**Determination of the strain along [001] under uniaxial stress at which La2TaNbO8 (P2) attains a target transverse strain**

Target: a transverse strain of −0.35 % (tolerance 0.03 %) for La2TaNbO8 (P2), adjusted through the strain along [001] under uniaxial stress. Method: PBEsol, Quantum ESPRESSO. Within this data set, the setting takes the values -1, -0.5, +0.5 and +1 % only.

At −1 %, the first calculation yields 0.35 %. Because a crystal that is stretched in one direction usually shrinks across it and the present value is too high, setting +0.5 % was taken next. It gave −0.17 %. From a straight line through the previous two runs, the target is expected at about +1.02 %. The next run was therefore made at +1 % and gives −0.34 %. This meets the target within the tolerance, so the search terminates.